Finding the right strain along [100] under uniaxial stress for a chosen effective hole mass in Zr2HfSiO8 (C2/m)

We look for the strain along [100] under uniaxial stress that gives Zr2HfSiO8 (C2/m) an effective hole mass of 2.857 mₑ, within 0.020 mₑ. Each run is a PBEsol calculation in VASP. Runs were possible at a fixed set of settings only. These were -3, -2, -1 and 0 %.

At 0 %, the calculation gives 2.399 mₑ.

With −2 %, the value is 2.651 mₑ. This setting comes next because the first run, at one end of the range, gave a value that was too low. Only one side was left to try.

A straight line through the last two runs hits the target at about −3.6 %. The nearest available setting is −3 %. It gives 2.846 mₑ.

The target is reached, and the search ends after three runs.

Below is a list of every run, from first to last.

| strain (%) | hole mass (mₑ) |
|---|---|
| 0 | 2.399 |
| −2 | 2.651 |
| −3 | 2.846 |